The question here is at which share of Nb replaced by Cr the density of TaNbN2 (P-6) comes to 11.151 g/cm³, to within 0.020 g/cm³. Calculations with PBEsol in VASP 6.6.1 are used to find it. Calculations can be run only at the settings 0, 33.3, 66.7 and 100 %.

The first run, at 66.7 %, gives 10.813 g/cm³. Since the result is too low and one run does not show which way to move, a second run follows at 0 %. It yields 11.147 g/cm³. The result is within the tolerance of the target value, so no further runs are needed. In total the search took two runs.